The search looks among 10 crystals of space group Pa-3 for one with a minimum direct gap of 1.93 eV, within 0.10 eV. Each candidate is calculated in turn with PBEsol in SIESTA 5.4.2.

For each candidate, the volume per atom was calculated earlier. These values appear below.

```
candidate  volume per atom (Å³)
GaP                       18.72
SnSe2O6                   15.55
MgH2                       9.18
RuS2                      14.66
MgF2                      10.28
GeN2                       8.74
SnS2O6                    14.12
MgTe2                     29.07
HfO2                      11.26
TiO2                       9.52
```

For crystals of space group Pa-3, earlier results link a larger volume per atom with a smaller minimum direct gap in most cases. The choice of the next candidate followed this rule.

1. The first calculation, for RuS2, gives 0.68 eV.
2. The result is below the target. So the next candidate has a smaller volume per atom: MgF2, at 10.28 Å³. It gives 6.64 eV.
3. From the last two results, a linear estimate gives a volume per atom of about 13.74 Å³. The next candidate is SnS2O6, with 14.12 Å³. It gives 1.88 eV.

This crystal is therefore the one sought.